Using DD-r2SCANH in VASP, runs at several settings of the strain along [001] under uniaxial stress are made until the band gap of MgSe (rock salt) lies within 0.01 eV of 3.22 eV. Before these calculations, all structures had been relaxed with r2SCAN. Calculations are available only at 0, +1.2, +2.4 and +3.6 %.

We start at +3.6 %, which gives 3.15 eV. Settings on only one side remain after the first run, at an extreme setting, returned a value that is too low. Running +1.2 % next gives 3.29 eV. A straight line through the two latest runs meets the target at roughly +2.4 %. The next run is therefore at +2.4 %, the nearest available setting, giving 3.22 eV. The target value 3.22 eV is reached within the tolerance, which ends the search.

The table below lists all runs described above, in the order in which they were performed.

```
strain (%),band gap (eV)
3.6,3.15
1.2,3.29
2.4,3.22
```